# A search among crystals of space group R3 for a chosen elastic constant C11

Among 14 crystals of space group R3, a crystal with an elastic constant C11 of 294 GPa, within 8 GPa, was sought. Candidates were calculated one after another with SevenNet-0 in SevenNet 0.13.0. For each candidate, the formation energy from earlier calculations is collected in the table below.

```
candidate   formation energy (eV/atom)
GaInSn2O6                       −1.487
ScAlIn2O6                       −2.398
Y3AlO6                          −3.349
ZnCdSn2O6                       −1.503
MgZn4CdO6                       −1.586
In3SbO6                         −1.468
LiSn2BiO6                       −1.591
ScTiAl2O6                       −3.064
ZnPdPb2O6                       −0.868
In6AsP5                         −0.214
LiTaNbAgO6                      −2.250
LuAlGa2O6                       −2.575
ScAlGa2O6                       −2.555
KNaBi2O6                        −1.208
```

In selecting candidates, I relied on the trend found earlier for crystals of space group R3: those with a higher formation energy mostly showed a lower elastic constant C11. The search began with MgZn4CdO6, which gave 175 GPa. The value fell short of the target, and ScTiAl2O6, whose formation energy of −3.064 eV/atom was lower, was calculated next. It gave 327 GPa. The last two results, joined by a straight line, pointed to a formation energy of about −2.743 eV/atom. The nearest remaining candidate, LuAlGa2O6 with −2.575 eV/atom, gave 318 GPa. Since the result was too high, the next candidate was chosen with a higher formation energy. This was LiTaNbAgO6 (−2.250 eV/atom), which gave 163 GPa. A straight line through the last two results placed the target at a formation energy of about −2.525 eV/atom. Of the remaining candidates, ScAlGa2O6 came nearest, with −2.555 eV/atom, and gave 338 GPa. From the last two results, a straight line suggested a formation energy of about −2.478 eV/atom. Among those left, ScAlIn2O6 was nearest at −2.398 eV/atom, and its result was 292 GPa. This crystal therefore matched the target of 294 GPa, and the search was complete after six runs.